**Defect formation energy among silicon vacancies in crystals that contain tin**

The aim is to identify, among 10 silicon vacancies in crystals that contain tin, a crystal whose defect formation energy is 0.8 eV within 0.2 eV. Calculations with PBEsol in VASP are performed on one candidate at a time.

Earlier calculations provide the outward shift of the neighbours of each candidate, as listed in the following table.

| candidate | crystal structure | defect | mean outward shift of neighbours (Å) |
|---|---|---|---|
| Si3GeSnC3 | P3m1 | Si vacancy (next to 4 C), cell of 31 atoms | 0.2 |
| Si6GeSn | Pm | Si vacancy (site 2 of 6), cell of 31 atoms | 0.2 |
| Si3Sn | R3m | Si vacancy (next to 3 Si and 1 Sn), cell of 27 atoms | −0.5 |
| Si10GeSn | Cm | Si vacancy (site 2 of 10), cell of 35 atoms | −0.4 |
| SiGe5Sn2 | R3m | Si vacancy, cell of 31 atoms | −0.3 |
| Si2Sn3 | R-3m | Si vacancy (next to 4 Sn), cell of 29 atoms | −0.5 |
| Si7Sn | P3m1 | Si vacancy (site 6 of 7), cell of 31 atoms | −0.6 |
| Si3SnO8 | C2 | Si vacancy (site 1 of 2), cell of 23 atoms | −0.2 |
| Si3SnC4 | Cm | Si vacancy (site 3 of 3), cell of 31 atoms | 0.5 |
| Si11Sn | Cm | Si vacancy (site 3 of 11), cell of 23 atoms | 0.2 |

The choice of candidates rests on earlier findings for silicon vacancies in crystals that contain tin, according to which their outward shifts of the neighbours and defect formation energies mostly increase together. The search begins with the Si vacancy in Si11Sn, for which the calculation gives 2.4 eV. As the result is too high, the Si vacancy in Si3SnO8 is chosen next, its outward shift of the neighbours of −0.2 Å being smaller. It produces 16.0 eV. Against the expectation from the rule of thumb, the Si vacancy in Si3SnO8 gives a value further from the target. The outward shift of the neighbours is therefore not the sole factor, and the search proceeds. Since the value exceeds the target, the search turns to a crystal with a smaller outward shift of the neighbours, namely the Si vacancy in Si7Sn (−0.6 Å). The result is 0.9 eV. The value lies within the tolerance of the target, and the crystal sought has been identified after three runs.